Among 13 crystals of space group P4/nmm, I looked for one with a band gap of 4.4 eV, within 0.2 eV, calculating the band gap with PBEsol+D3(BJ) in GPAW 26.7.0 for one candidate at a time. For the structures themselves, I relied on an earlier relaxation with PBE+D3(BJ). For all candidates the mean atomic mass was already available, as follows:

```
candidate,mean atomic mass (u)
BiClO,86.81
Sb2Te,123.71
BaSnF4,55.34
CaHBr,40.33
CuSnO2,53.56
Bi2Te,181.85
LiHO,7.98
SnO,67.35
CdSnO2,65.78
CuSe,71.26
ZnSnO2,54.02
CaBiS2F,66.44
Sb2Se,107.50
```

The search was guided by a trend seen in earlier results for crystals of space group P4/nmm, namely that a higher mean atomic mass mostly comes with a smaller band gap.

The search began with BaSnF4, which gave 3.4 eV. Since this falls short of the target, I turned to a crystal with a lower mean atomic mass, namely CaHBr (40.33 u), and obtained 3.8 eV. A linear estimate from the last two results gives a mean atomic mass of about 17.81 u. The closest remaining candidate is LiHO, with 7.98 u, which gave 4.3 eV. The search can stop here, as this crystal matches the target value, 4.4 eV.